Calculations with PBEsol in SIESTA are used to find the biaxial strain in the (010) plane at which Zr3HfO8 (Pmm2) has a mean nearest-neighbour distance of 2.076 Å, to within 0.001 Å. Calculations are available for 0, +1, +2 and +3 % only.

At +3 %, the first run yields 2.063 Å.

The first run was made at the extreme setting and gave a value that is too low, so only settings on one side remain. The next run, at +2 %, gives 2.067 Å.

From the last two runs, a straight line suggests about -0.2 %. The closest setting available is 0 %, which yields 2.077 Å.

The target of 2.076 Å is met at 0 %, with 2.077 Å, after three runs.

Each run described above is listed in the table, in order of execution.

```
strain (%)  mean nearest-neighbour distance (Å)
3                                         2.063
2                                         2.067
0                                         2.077
```